### Screening of crystals of three elements for band gap

The search seeks, among 10 crystals of three elements, one with a band gap of 0.469 eV to within 0.040 eV, calculating each candidate in turn with PBEsol in GPAW. Structures had previously been relaxed with r2SCAN+rVV10.

The candidates, with their known mean atomic mass:

\begin{tabular}{lrr}
\hline
candidate & structure & mean atomic mass (u) \\
\hline
Ge2SeS & Pm & 64 \\
Ge3PbSe4 & Pm & 93 \\
InBN2 & P-6m2 & 38 \\
Ge2TeSe & P2\_1/m & 88 \\
HfPdTe4 & P2/m & 133 \\
AlB2N3 & C2/m & 15 \\
GeSnSe2 & Pmn2\_1 & 87 \\
HfPdSe4 & P2/m & 100 \\
Ge2SeS & P2\_1/c & 64 \\
Ge3PbTe4 & Pm & 117 \\
\hline
\end{tabular}

Candidates are selected according to a trend among crystals of three elements: earlier results show that a higher mean atomic mass mostly goes with a smaller band gap.

Calculation begins with Ge2SeS (Pm), whose band gap is 0.907 eV.

To lower the result, GeSnSe2, with a higher mean atomic mass of 87 u, is calculated next: 0.476 eV.

It is thus the crystal sought, found after two runs.